## Strain along [001] under uniaxial stress and the density of TiRuPb2O6 (I4/m)

Target: a density of 8.947 g/cm³ within 0.005 g/cm³ for TiRuPb2O6 (I4/m). Variable: strain along [001] under uniaxial stress. Calculations: r2SCAN, the unnamed code. Given: calculations can be carried out at -1.6, -0.8, 0, +0.8 and +1.6 % and at no intermediate or further setting.

First run, at -0.8 %: 8.967 g/cm³. The value so far is too high. Since stretching a crystal usually lowers its density, the next setting is 0 %, on the side this indicates. It gives 8.944 g/cm³. This is within the tolerance, and the search ends.